This search targets a formation energy of -0.5128 eV/atom, within 0.1000 eV/atom, among 11 crystals of space group C2 that contain germanium. Each candidate is calculated separately with MACE-MPA-0 in MACE. The candidates and their mean nearest-neighbour distance, as obtained in earlier calculations, are:

| candidate | mean nearest-neighbour distance (Å) |
|---|---|
| ZrPtSi2Ge2 | 2.642 |
| HfSiGeSnO8 | 1.742 |
| Zr6HfGeO16 | 2.007 |
| ZnCu2GeSe2S2 | 2.338 |
| Si3Ge | 2.370 |
| NaGaSiGeO6 | 1.781 |
| ZrHfSi2Ge2 | 2.699 |
| TiTaSi3Ge | 2.593 |
| Si2Ge5Sn2Pb | 2.498 |
| Ge2CO6 | 1.561 |
| Ge4Se5S3 | 2.312 |

For crystals of space group C2 that contain germanium, a higher formation energy has mostly been found together with a larger mean nearest-neighbour distance, and the selection relies on this.

The first candidate is Zr6HfGeO16, with a formation energy of -3.3153 eV/atom. The result falls short of the target. We turn to ZrPtSi2Ge2, whose mean nearest-neighbour distance is larger at 2.642 Å, and obtain -0.2353 eV/atom. A linear estimate from the last two results places the target near a mean nearest-neighbour distance of 2.585 Å. The closest remaining candidate, TiTaSi3Ge at 2.593 Å, yields -0.4475 eV/atom. After three runs, TiTaSi3Ge satisfies the target with a value of -0.4475 eV/atom.